## Finding the right minimum direct gap among crystals of four elements

Here the search runs over 10 crystals of four elements: the aim is a minimum direct gap of 1.09 eV, within 0.20 eV, and each candidate is calculated on its own with PBE0@PBE in GPAW. Each structure had first been relaxed with PBE, a separate method from that used for the calculations themselves. For every candidate, the mean atomic mass is known in advance:

```
candidate,structure,mean atomic mass (u)
ZrCdSeC,P3m1,74
TaNbAg2O6,P4/mmm,59
AuSn2AsO6,Pmm2,61
Zn3CdTeSe3,Pmm2,84
CaMgPt3O8,R3m,60
RbLiTa2O6,Amm2,55
Ge3TeSeS,Cm,76
LaLuAl2O6,P-3m1,46
CaMgSi2O6,C2/c,22
SnPbTeSe,R3m,133
```

Earlier results for crystals of four elements show that those with a higher mean atomic mass mostly have a smaller minimum direct gap, which helps to guide the choice.

1. Beginning with AuSn2AsO6, we obtain a minimum direct gap of 2.37 eV.
2. The last result is too high. Going to a higher mean atomic mass means Ge3TeSeS, with 76 u, and its result is 1.47 eV.
3. A linear estimate from the two latest results places the target at about 82 u in mean atomic mass. Zn3CdTeSe3, at 84 u, is the closest remaining candidate, giving 2.32 eV.
4. The result for Zn3CdTeSe3 moved away from the target, against the rule of thumb, so the mean atomic mass is not all that counts. The search goes on. Since the value is above the target, a crystal with a higher mean atomic mass comes next. SnPbTeSe, whose mean atomic mass is 133 u, yields 1.04 eV.

This crystal is the one the search set out to find.